This search sought the biaxial strain in the (001) plane giving TiCoF6 (Fm-3m) a mean nearest-neighbour distance of 1.8624 Å, within 0.0020 Å. All runs used MACE-MPA-0 with MACE 0.3.16. Runs were possible only at -4.5, -3, -1.5 and 0 %.

Run 1 was made at 0 % and gave 1.9080 Å.

The last value came out too high. As stretching a crystal usually moves its atoms apart, the appropriate side was clear, and -3 % produced 1.8791 Å.

From a straight line through the last two points, the target lay at about -4.7 %. A run at the nearest available setting, -4.5 %, returned 1.8638 Å.

This was close enough to 1.8624 Å to end the search. In total it took three runs.